**Search among crystals that contain gallium for a crystal with a given volume per atom**

Which of 11 crystals that contain gallium has a volume per atom of 22.9 Å³, within 0.3 Å³? I calculate the volume per atom candidate by candidate with PET-OMat-S+D3(BJ) in UPET.

The table lists the known mean atomic mass of each candidate.

```
candidate    structure  mean atomic mass (u)
GaInSe2            R3m                  85.6
K2GaAgF6         Fm-3m                  37.0
Ga6Sb2AsP3          C2                  69.1
Ga2In2TeSe3       P3m1                  91.7
Al3GaCd2Se8         C2                  71.9
AlGa2As2P         Imm2                  57.9
GaS             P6_3mc                  50.9
Ga3SbAs2          P3m1                  80.1
GaInTeSe           R3m                  97.8
GaAlSb2             Cm                  85.1
AlGa2As3          P3m1                  65.2
```

Earlier results for crystals that contain gallium show that those with a higher mean atomic mass mostly have a larger volume per atom. I use this to guide the choice of the next candidate.

Run 1: GaS, with a volume per atom of 21.4 Å³. With the result below the target, I go to a higher mean atomic mass and calculate AlGa2As2P (57.9 u). It gives 21.9 Å³. Linear estimate from the last two results: the target at a mean atomic mass near 71.9 u. The closest remaining candidate is Al3GaCd2Se8, with 71.9 u, and it yields 25.4 Å³. The linear estimate points to a mean atomic mass of about 61.9 u. I take AlGa2As3, whose mean atomic mass of 65.2 u is nearest among the remaining ones, and get 22.9 Å³. This crystal is the one I was looking for, so the search ends here.